For Nb4Pd3P8 (P-4m2), the pressure is varied until the density comes to 6.998 g/cm³, within 0.020 g/cm³. The calculations use SevenNet-0 in SevenNet 0.13.0. The available settings are 0, 3, 6, 9 and 12 GPa, and runs at any other setting are not possible.

The search begins at 0 GPa, which gives 6.676 g/cm³.

The current value is too low. Since pressure raises the density, the next run uses 3 GPa, which gives 6.791 g/cm³.

A straight line through the last two runs reaches the target at about 8.4 GPa. The nearest available setting is 9 GPa, which gives 7.000 g/cm³.

This is within the tolerance, and the search ends after three runs.